Here we want to know what pressure brings the minimum direct gap of LiCl (rock salt) to 6.82 eV, within a tolerance of 0.04 eV. Each step is a calculation with PBE using Elk 10.4.9. Before these calculations, the crystal structures had been relaxed with PBEsol. Keep in mind that runs can only be done at the following settings: 0, 2, 4 and 6 GPa.

The first calculation, at 0 GPa, gives 6.52 eV. Because we started at an extreme setting and the result was too low, there is only one direction left to go. Next comes 2 GPa, which gives 6.83 eV. We are now within the tolerance, which ends the search after two runs. For a finer answer, interpolation between the runs puts exactly 6.82 eV at roughly 1.94 GPa.